At what biaxial strain in the (10-10) plane does Ta2V3CN4 (P3m1) have a strain normal to the plane of 0.703 %, within 0.100 %? Calculations with PET-OMat-S in UPET 0.3.1 answer this. Of all possible settings, only -2.4, -1.2, +1.2 and +2.4 % are covered by calculations.

A first calculation at +2.4 % returns -1.147 %.

Given that a crystal that is stretched in a plane usually gets thinner across it, and that the present result is too low, the search continues with +1.2 %. The value there is -0.588 %.

Drawing a straight line through the two latest results puts the target near -1.6 %. At -1.2 %, the nearest setting, the result is 0.646 %.

With that, the result lies within the tolerance, and the search stops after three runs.

All runs are collected in the following table, in the order carried out.

```
strain (%)  normal strain (%)
2.4                    -1.147
1.2                    -0.588
-1.2                    0.646
```